Target: a density of states near the Fermi level of 1.8 states/eV per atom (within 0.1 states/eV per atom) for PtRu2 (Immm). The thickness of a film with (010) faces is varied and each setting is calculated with LDA+SOC in the unnamed code. Structures used here come from an earlier relaxation with PBE. Calculations are available only at 3.8, 5.7, 7.6 and 9.6 Å.

A first calculation at 9.6 Å yields 1.3 states/eV per atom. A value below the target at the end of the range leaves only one direction open. The run with 7.6 Å comes next and gives 1.4 states/eV per atom. Continuing in the same direction, the run at 5.7 Å gives 1.5 states/eV per atom. Since the last step fell short in the right direction, the search moves on to 3.8 Å. The result is 1.8 states/eV per atom. With this run the target of 1.8 states/eV per atom is reached within the tolerance, after four runs in all.